The target is an effective hole mass of 0.453 mₑ, with a tolerance of 0.020 mₑ, and the candidates are 8 crystals that contain aluminium. Their effective hole mass is calculated one by one with revPBE+D3(BJ) in CP2K. The crystal structures used here had been relaxed beforehand with PBE. Earlier calculations give the minimum direct gap for each candidate, as shown in the following table.

```
candidate         minimum direct gap (eV)
AlCuS2 (I-42d)                       1.58
Al2GaN3 (P6_3mc)                     3.05
Al2GaIn2P5 (R3m)                     1.02
AlGa2BAs4 (Pm)                       0.61
AlGa5N6 (Cm)                         2.11
Al5As2P3 (R3m)                       2.25
AlGaIn3P5 (Cm)                       1.04
Al4C3 (R-3m)                         2.22
```

The choice was guided by a trend seen in earlier results for crystals that contain aluminium, namely that a larger minimum direct gap mostly comes with a larger effective hole mass. For Al2GaN3, the first candidate, the effective hole mass is 0.784 mₑ. As this is above the target, the next candidate is AlGa5N6, whose minimum direct gap of 2.11 eV is smaller. Its calculation yields 0.451 mₑ. Since this lies within the tolerance, the crystal in question is the one sought, and the search stops after two runs.